Which of 10 crystals that contain magnesium has an electronic permittivity of 6.1, within 0.1? The electronic permittivity is calculated with PBEsol in the unnamed plane-wave code, one candidate at a time. Earlier calculations provide the minimum direct gap for all candidates, as shown here.

```
candidate,structure,minimum direct gap (eV)
Mg2Zn2CdSe5,I-4m2,1.4
LiMg2GaS4,I-42m,3.1
KMgF3,cubic perovskite,7.4
Mg2Zn2CdTe5,I-4m2,1.3
MgTi2PbO6,Pmm2,2.9
MgBe3SeS3,R3m,2.3
MgSnO3,R-3,2.9
Mg4SiGeO8,F-43m,3.9
Ca2MgTe3,Cc,2.8
MgGeO3,Cmcm,2.8
```

In earlier results for crystals that contain magnesium, those whose minimum direct gap is larger mostly have a lower electronic permittivity. The selection follows this rule, restricted to crystals that contain magnesium. Starting with MgTi2PbO6, the calculated electronic permittivity is 5.4. Below target, so a smaller minimum direct gap is needed. MgBe3SeS3, at 2.3 eV, gives 5.4. The next candidate, Mg2Zn2CdSe5, has a smaller minimum direct gap of 1.4 eV and gives 6.3. No untried candidate has a minimum direct gap between 1.4 eV and 2.3 eV, the interval indicated by the search rule and the results obtained. The search stopped after three runs. Closest value: 6.3, for Mg2Zn2CdSe5.